Targeting a prescribed lattice parameter a of CdCu2 (P6_3/mmc) via the share of Cu replaced by Ag

For CdCu2 (P6_3/mmc), the share of Cu replaced by Ag required for a lattice parameter a of 5.126 Å within 0.030 Å is located by successive PBE runs in GPAW. Calculations are available only at the following settings: 0, 12.5, 50, 87.5 and 100 %.

At 50 %, the initial calculation yields 5.335 Å.
The value exceeds the target, and the direction of change is not yet known. A run at 0 % gives 5.078 Å.
A linear fit to the two most recent results places the target near 9 %. At 12.5 %, the nearest setting available, the result is 5.144 Å.
As this is within tolerance of the target value, no further runs are needed.